The question here is the biaxial strain in the (0001) plane at which VInB2O6 (R-3) attains a strain normal to the plane of 1.28 %, within 0.30 %, and it is answered by calculations with PBE in VASP. Runs could be performed at -2.4, -1.2, +1.2 and +2.4 % and at no other settings.

A first calculation at +1.2 % gives -1.26 %.

The value so far was too low. Since a crystal that is stretched in a plane usually gets thinner across it, the next run moved to -2.4 %, which gave 2.66 %.

The last two runs, joined by a straight line, point to about -1.1 %. The closest available setting, -1.2 %, gives 1.32 %.

Since this is within the tolerance of the target value, the search was complete after three runs.